The target is a band gap of 3.274 eV, within 0.100 eV. There are 9 crystals that contain oxygen to choose from. Candidates are calculated one by one, using PBE0 in PySCF. A separate method was used for the structures. They were relaxed with r2SCAN first.

The mean atomic mass is already available for all candidates. The table gives it.

| candidate | structure | mean atomic mass (u) |
|---|---|---|
| LaCuTeO | P4/nmm | 87 |
| SiGeO4 | Cmmm | 27 |
| LaCuSeO | P4/nmm | 74 |
| SiGeO4 | F-43m | 27 |
| PbTiO3 | cubic perovskite | 61 |
| TiGeO4 | F-43m | 31 |
| GeCO4 | F-43m | 25 |
| AlGaCu2O4 | P-3m1 | 36 |
| GeSnO4 | F-43m | 43 |

Among crystals that contain oxygen, a higher mean atomic mass mostly goes with a smaller band gap. Earlier results show this. We use it to pick the next candidate.

The first candidate is GeSnO4. Its band gap comes out at 4.436 eV. This lies above the target. A higher mean atomic mass should help. PbTiO3 is taken next, with a mean atomic mass of 61 u. The result is 3.470 eV. The result is above the target. A crystal with a higher mean atomic mass is needed. LaCuSeO has a mean atomic mass of 74 u, and it gives 3.217 eV. This crystal meets the target of 3.274 eV. The search is complete.